### Crystals of space group Cm screened for a target band gap

We search 11 crystals of space group Cm for one whose band gap equals 0.425 eV within 0.100 eV. Each candidate requires a calculation with PBEsol, carried out in the unnamed plane-wave code.

Earlier calculations give the volume per atom for each candidate, as shown below.

```
candidate       volume per atom (Å³)
AlGaInSb3                      30.63
GaIn2AsP2                      24.36
MgAlGaO4                        9.86
NiPd2Sn4                       19.34
Hf2NbVN4                       10.64
In6Sb3PN2                      26.00
Li3AlGa2O6                     10.56
Mg2Al3GaO8                      9.68
Ga2AsP                         21.33
Sr2MgCd3Bi2Sb2                 30.46
SiGe2Sn3N8                     11.30
```

Since earlier results for crystals of space group Cm show that a larger volume per atom mostly comes with a smaller band gap, the candidates are chosen with this in mind.

1. The first candidate is Ga2AsP, and its band gap comes out as 1.056 eV.
2. This is too high, so a crystal with a larger volume per atom is chosen next: GaIn2AsP2, with a volume per atom of 24.36 Å³. It gives 0.377 eV.

This crystal is therefore the one that was sought, and the search ends here.